# Candidates among crystals that contain lutetium for a specified elastic constant C11

The aim is to find, among 10 crystals that contain lutetium, a crystal with an elastic constant C11 of 367 GPa, to within 10 GPa. Each candidate is calculated in turn with MACE-MPA-0 in MACE 0.3.16.

Earlier calculations give the formation energy of each candidate:

\begin{tabular}{lrr}
\hline
candidate & structure & formation energy (eV/atom) \\
\hline
LuInN2 & P4/mmm & -0.84 \\
LuTaSi2O8 & I-4m2 & -3.16 \\
LuYHg6 & R-3m & -0.28 \\
LuGaGe & P-6m2 & -0.48 \\
LuScAl2O6 & P4/mmm & -3.16 \\
Lu3GaN4 & Pm-3m & -1.37 \\
Lu4CoNiPt2Sb4 & R3m & -0.98 \\
LuYSc2O6 & R3 & -3.69 \\
LuInCu2O4 & P-3m1 & -1.94 \\
LuScAl2O6 & Fm-3m & -3.15 \\
\hline
\end{tabular}

Among crystals that contain lutetium, a higher formation energy has mostly gone with a lower elastic constant C11 in earlier results. This guides which candidate I try next.

The search begins with LuYHg6, with an elastic constant C11 of 81 GPa. Below the target, so the next candidate should have a lower formation energy. LuScAl2O6 (Fm-3m), at -3.15 eV/atom, gives 406 GPa. Too high. I pick Lu3GaN4, with a higher formation energy of -1.37 eV/atom, and get 371 GPa. That puts it within the tolerance of the target, so this is the crystal sought, found after three runs.